### Tuning the mean nearest-neighbour distance of AlRh (CsCl type) by pressure

For AlRh (CsCl type), the pressure is varied until the mean nearest-neighbour distance comes to 2.5792 Å within 0.0020 Å. Method: PBE, program: SIESTA. Only the settings 0, 3, 6 and 12 GPa are available for calculation.

Run 1, at 3 GPa: 2.5920 Å.

Because pressure usually brings the atoms closer together, and the value obtained so far is too high, the search was moved to 6 GPa. This run gave 2.5792 Å.

The value is within the tolerance, and the search was stopped here, after two runs.